Which biaxial strain in the (001) plane gives Ta (bcc) a volume per atom of 18.299 Å³, within 0.030 Å³, is determined here by calculations with r2SCAN in the unnamed code. Runs could be performed at 0, +1, +2 and +3 % and at no other settings.

Starting at +3 %, the value obtained is 18.485 Å³. The value so far was too high. Since stretching a crystal usually gives it more volume, the next run moved to +2 %, which gave 18.364 Å³.

A straight line through the last two runs reaches the target at about +1.5 %. The nearest available setting is +1 %, which gives 18.230 Å³. Between +1 % and +2 %, which are neighbours among the available settings, the target of 18.299 Å³ is crossed, yet both results miss the tolerance. Of these, +2 % comes closest at 18.364 Å³. Linear interpolation places the target near +1.5 %.